We want to find, among 8 crystals with the Heusler structure that contain antimony, one with a minimum optical phonon frequency of 45.74 cm⁻¹, give or take 3.00 cm⁻¹. I calculate the minimum optical phonon frequency with PBEsol in Quantum ESPRESSO for one candidate after the other.

Here are the candidates with their mean atomic masses, which are known in advance:

| candidate | mean atomic mass (u) |
|---|---|
| Ba2AgSb | 126 |
| FeNi2Sb | 74 |
| NaAu2Sb | 135 |
| NaAg2Sb | 90 |
| Mg2AgSb | 70 |
| MnNi2Sb | 74 |
| Ca2AgSb | 77 |
| MnPt2Sb | 142 |

For crystals with the Heusler structure that contain antimony, earlier results suggest that the mean atomic mass and the minimum optical phonon frequency mostly move in opposite directions: a higher mean atomic mass tends to mean a lower minimum optical phonon frequency. I chose the candidates with this in mind.

I started with Ca2AgSb, which gave 64.67 cm⁻¹.

The value is too high, so the next choice was NaAg2Sb, whose mean atomic mass is higher at 90 u. It came out at 72.25 cm⁻¹.

Here the rule of thumb failed: NaAg2Sb moved the result away from the target. Other things besides the mean atomic mass play a part, and the search went on. Since the result is above the target, I moved to a higher mean atomic mass and took Ba2AgSb (126 u), which gave 54.72 cm⁻¹.

Too high, so the search moved to a higher mean atomic mass. The next candidate, NaAu2Sb with 135 u, gave 46.21 cm⁻¹.

That matches the target of 45.74 cm⁻¹ within the tolerance, so this is the crystal I was looking for. It took four runs to find it.